The aim is to find, among 11 films that contain gallium, a crystal whose electron affinity comes to 4.127 eV within 0.040 eV. The electron affinity of one candidate at a time is calculated with rSCAN in VASP 6.6.1. The geometries come from an earlier relaxation with PBE and were kept as they were for the present calculations. The following table lists the candidates together with their band gap, which earlier calculations had already provided.

```
candidate          crystal structure    film  band gap (eV)
GaAlN2(11-20)                    R3m   4.7 Å           1.64
GaAgSbCl(11-20)                  R3m   8.7 Å           1.70
AlGaPN(11-20)                   P3m1  10.6 Å           0.67
GaAl3N4(11-20)                  P3m1   7.9 Å           2.74
GaInBiAs(11-20)                  R3m   8.9 Å           0.69
AgGaS2(110)                    I-42d   4.1 Å           2.76
GaP(0001)                       R-3m   6.4 Å           2.02
AlGa2P2N(010)                     Cm   7.3 Å           2.04
Ga3In2As5(100)                  Imm2   8.4 Å           1.24
Al2Ga3As5(100)                  Imm2   8.1 Å           1.41
AlGa2SbAs2(11-20)               P3m1  10.4 Å           0.98
```

Since earlier results for films that contain gallium show that those with a larger band gap mostly have a smaller electron affinity, the band gap served as a guide in choosing the next candidate. The search starts with GaP(0001), whose electron affinity comes out at 3.071 eV. Since the value lies below the target, the search moves to a smaller band gap and takes AlGaPN(11-20) (0.67 eV), which yields 4.651 eV. The last two results, joined by a straight line, point to a band gap of about 1.12 eV. Since Ga3In2As5(100) comes nearest among those left, with 1.24 eV, it is calculated next and gives 4.002 eV. Drawing a straight line through the two most recent results places the target near a band gap of 1.13 eV. The nearest remaining candidate is AlGa2SbAs2(11-20) (0.98 eV), which yields 4.176 eV. For this search, the expected band gap lay between 0.98 eV and 1.24 eV, as indicated by the results so far and by the rule used to choose candidates. Since no untried candidate has a band gap in that window, the search was ended there. The closest value came from AlGa2SbAs2(11-20), at 4.176 eV.